Progress on adjusting thickness of a film with (110) faces to bring the density of states near the Fermi level of RuSi (CsCl type) to a target value

For RuSi (CsCl type), the task is to tune the thickness of a film with (110) faces until the density of states near the Fermi level is 0.355 states/eV per atom, within 0.020 states/eV per atom. Each setting is calculated with PBE in Quantum ESPRESSO 7.5. Only the settings 4.2, 6.2, 8.3 and 10.4 Å are available for runs.

Our first calculation was done at 8.3 Å. It gives 0.432 states/eV per atom. The value is above the target. With only one point we cannot yet see the direction, so the next run was at 4.2 Å, giving 0.784 states/eV per atom.

The last step went the wrong way, so the next run is at 10.4 Å, on the other side. It gives 0.358 states/eV per atom. This result is inside the tolerance, so the search is complete.